## Adjusting pressure to reach a target mean nearest-neighbour distance in RuAs2 (Pnnm)

Target for this series: a mean nearest-neighbour distance of 2.4466 Å for RuAs2 (Pnnm), within 0.0040 Å, by adjusting the pressure. Calculations are done with PBE in CP2K 2026.2. Only the settings 0, 4, 8 and 16 GPa were available for the calculations.

Starting at 0 GPa, the calculation yielded 2.4700 Å. Given that pressure usually brings the atoms closer together, a value that is too high indicates on which side the next setting should lie. Accordingly, 8 GPa was chosen and gave 2.4308 Å. A linear estimate from the last two results places the target near 4.8 GPa. The run at 4 GPa, the closest setting available, gave 2.4492 Å. The result agrees with the target of 2.4466 Å within the tolerance, so no further runs are needed. The search took three runs.

A complete record of the runs, arranged in the order in which they were performed, is given below.

| pressure (GPa) | mean nearest-neighbour distance (Å) |
|---|---|
| 0 | 2.4700 |
| 8 | 2.4308 |
| 4 | 2.4492 |